Finding the biaxial strain in the (001) plane at which In5AsP2N2 (I-4m2) reaches a target density

The aim of this numerical experiment is to find the biaxial strain in the (001) plane at which the density of In5AsP2N2 (I-4m2) reaches 5.66 g/cm³, within 0.01 g/cm³, using PET-OMAD-S calculations in UPET 0.3.1. Runs are available at -2, -1, 0, +1 and +2 % and at no other setting.

A first calculation at 0 % gives a value of 5.71 g/cm³. As the current result is too high and stretching a crystal usually lowers its density, the search continues on the side this indicates, with +1 %. That run gives 5.66 g/cm³. This lies within the tolerance around the target of 5.66 g/cm³, so the search ends here after two runs.